# Target volume per atom of Ge4Se3S (Pm) reached through the share of Se replaced by Te

For Ge4Se3S (Pm), the share of Se replaced by Te giving a volume per atom of 24.27 Å³ (within 0.20 Å³) is determined by a series of rVV10 runs in VASP. Calculations are available for 0, 33.3, 66.7 and 100 % only.

At 100 %, the first run yields 28.06 Å³. A value that is too high was obtained in the first run, which used the extreme setting. Only one side is therefore left, and 66.7 % is run next, giving 27.14 Å³. The setting is moved on in the same direction to 33.3 %, as the last step was too short. The result is 25.80 Å³. The last step went the right way but not far enough, so 0 %, further on, is tried next. It gives 24.40 Å³. The target is thus met within the tolerance after four runs.